# Mean nearest-neighbour distance of Si2GeSnC2 (P3m1) as a function of biaxial strain in the (0001) plane

This record follows a search for the biaxial strain in the (0001) plane that brings the mean nearest-neighbour distance of Si2GeSnC2 (P3m1) to 2.0969 Å, within 0.0010 Å. All runs used PBEsol in GPAW. Results can be looked up for the settings 0, +0.75, +1.5 and +2.25 %, but not for any intermediate setting.

Starting at 0 %, we obtain 2.0872 Å. The value so far is too low. Since stretching a crystal usually moves its atoms apart, the next run moves to +1.5 %, which gives 2.0992 Å. The target lies between the results at 0 % and +1.5 %, so the next run is at +0.75 %, between the two. It gives 2.0937 Å. No setting reaches the target. The neighbouring settings +0.75 % and +1.5 % give results on either side of 2.0969 Å, but neither is within the tolerance. The closer one is +1.5 %, with 2.0992 Å. A straight line between the two results reaches 2.0969 Å at about +1.19 %.

All runs mentioned above appear in the table below, listed in the order in which they were made.

| strain (%) | mean nearest-neighbour distance (Å) |
|---|---|
| 0 | 2.0872 |
| 1.5 | 2.0992 |
| 0.75 | 2.0937 |